Question: at which pressure does the lattice parameter a of ZrWMo2N4 (P2/m) reach 4.953 Å, within 0.001 Å? Answered by calculations with AM05 in SIESTA 5.4.2. Only the settings 0, 1.5, 3 and 4.5 GPa are available for calculation.

The first run is at 0 GPa and gives 4.970 Å.

The value is too high. Given that pressure usually shortens the lattice parameters, the appropriate next setting is 3 GPa. The run with 3 GPa gives 4.953 Å.

That meets the target of 4.953 Å within the tolerance, so no further run is needed.